## Finding a crystal with a given band gap among crystals that contain germanium

The search runs over 13 crystals that contain germanium. The target band gap is 4.58 eV, within 0.20 eV. One candidate at a time gets an HSE06 calculation in VASP. All structures had already been relaxed with PBE. The values here were calculated on those structures. One thing is known in advance: the mean atomic mass. This table gives it for each candidate.

```
candidate,mean atomic mass (u)
SiGeO4 (P2_1/c),27.5
TiGeO3 (P4mm),33.7
TiGeO4 (Pmmm),30.7
Ge3SnTe2Se2 (Pm),93.7
CoGe (P2_13),65.8
Si6Ge5Sn (Cm),54.2
Mg4Ti2SiGeO12 (R3),24.3
Ge7Sn (P3m1),78.4
SiGeO4 (I-4m2),27.5
MgZnSiGeO6 (R3),28.6
Ge3Sn2Te5 (C2/m),109.3
TiGeO3 (Amm2),33.7
Si3GeO8 (C2/m),23.7
```

For crystals that contain germanium, a higher mean atomic mass mostly goes with a smaller band gap. That is what earlier results show. So it guides which candidate we pick. First up is TiGeO4, which gives 2.97 eV. Too low. We move to Mg4Ti2SiGeO12, whose mean atomic mass is lower at 24.3 u. That gives 4.93 eV. The result is too high, so the next mean atomic mass should be higher. SiGeO4 (P2_1/c) has 27.5 u. It gives 4.52 eV. This meets 4.58 eV within the tolerance. So the search has found its crystal.